### Adjusting uniaxial strain along x to reach a target pressure in PtSe2 (CdI2 type)

The aim of this series is to determine at which uniaxial strain along x the pressure of PtSe2 (CdI2 type) reaches -1.7 GPa, within 0.2 GPa. Calculations with PBEsol in the unnamed code are used to answer this. The runs are restricted to -1.5, -1, -0.5, +0.5, +1, +1.5 and +2 %, and no other settings are available.

The initial run was made at +1 % and produced -1.1 GPa.

Because stretching a crystal lowers the pressure in it, a value that is too high indicates which side of the range to pursue. The run at +1.5 % was chosen on that basis and yields -1.7 GPa.

The result is within the tolerance, so no further runs are required.